### Looking for the right work function among films with (11-20) faces that contain tellurium

We have 12 films with (11-20) faces that contain tellurium and want the one with a work function of 5.5 eV, allowing 0.1 eV. The work function is calculated with r2SCAN in VASP 6.6.1 for one candidate at a time. For each candidate, the mean nearest-neighbour distance is known from earlier calculations, as shown in the table.

```
candidate          crystal structure                    film  mean nearest-neighbour distance (Å)
GaIn2Te2Se(11-20)               P3m1                   6.3 Å                                 2.76
GaInTe2(11-20)                  R-3m                   8.5 Å                                 2.80
ZnCuTeS(11-20)                   R3m                   5.7 Å                                 2.31
Sn2TeSe(11-20)                  R-3m                   6.5 Å                                 2.95
SnPb2Te2Se(11-20)              P-3m1                   6.6 Å                                 3.04
In2TeSe(11-20)                  R-3m                   8.5 Å                                 2.87
FePdTe2(11-20)                 P-3m1                   8.0 Å                                 2.66
ZnCuTe2(11-20)                  P3m1                   8.3 Å                                 2.53
NiTeSe(11-20)                   P3m1                   5.6 Å                                 2.37
Ti5Te2Se3(11-20)                   –  8 Å, Te at the surface                                 2.53
Sn3TeSe2(11-20)                P-3m1                   6.5 Å                                 2.89
PdTeSe(11-20)                   P3m1                   7.8 Å                                 2.58
```

Earlier results tell us something useful here: among films with (11-20) faces that contain tellurium, the work function is mostly smaller when the mean nearest-neighbour distance is larger. The choice of candidates follows this trend.

First we calculate SnPb2Te2Se(11-20) and obtain 4.3 eV. Since we are below the target, we move to a smaller mean nearest-neighbour distance and try NiTeSe(11-20), with a mean nearest-neighbour distance of 2.37 Å. This gives 4.8 eV. We need a higher result, which points to a smaller mean nearest-neighbour distance. ZnCuTeS(11-20), with 2.31 Å, gives 5.4 eV. This lies within the tolerance of the target, so we have found our crystal.